Calculations with vdW-DF-cx in SIESTA are performed on one candidate at a time to find which of 12 crystals of space group P4/mmm has a density of 4.85 g/cm³, within 0.10 g/cm³. For all candidates the mean atomic mass is available beforehand, as given below.

```
candidate  mean atomic mass (u)
TiVN2                     31.71
BaSrHf2O6                 67.79
Ba2ZrPbO6                 66.91
ScGaN2                    35.67
SrCaSn2O6                 46.11
Ba2HfPbO6                 75.63
La2AlCu                   92.09
LiCdH2                    30.34
NaBiS2                    74.02
Zr2CN                     52.12
CaCuO2                    33.91
Ba2TiPbO6                 62.57
```

For crystals of space group P4/mmm, it is known from earlier results that the density is mostly higher where the mean atomic mass is higher. This relation served as a guide in the search. The first candidate is LiCdH2, for which a density of 4.35 g/cm³ is obtained. To raise the result, a crystal with a higher mean atomic mass is selected: CaCuO2 (33.91 u). Its calculation yields 4.82 g/cm³. The target of 4.85 g/cm³ is reached within the tolerance, and the search was completed after two runs with this crystal.